Among 11 crystals of space group P4/mmm, we look for one with a Debye temperature of 692 K, within 10 K, calculating each candidate separately with PET-OMAD-S in UPET.

Below, the volume per atom of each candidate is given as found in earlier calculations.

| candidate | volume per atom (Å³) |
|---|---|
| Al2CuRh | 12.993 |
| MgCdTeSe | 24.091 |
| TiAlC2 | 9.828 |
| MgPd | 15.534 |
| RbLiH2 | 18.908 |
| HfTi | 19.131 |
| NaPb | 27.378 |
| ZrHfC2 | 12.488 |
| TaNbCN | 10.715 |
| Ti2Al2RhRu3 | 13.711 |
| Y2PS | 21.172 |

Within crystals of space group P4/mmm, those with a larger volume per atom have mostly shown a lower Debye temperature in earlier results, and this guides the search.

1. First in line is MgPd, with a calculated value of 311 K.
2. Too low. A smaller volume per atom should help, so TaNbCN (10.715 Å³) comes next and yields 549 K.
3. The value falls short of the target, so the next choice is TiAlC2, whose volume per atom is smaller at 9.828 Å³. Its result is 698 K.

That matches the target of 692 K, so this is the crystal that was sought.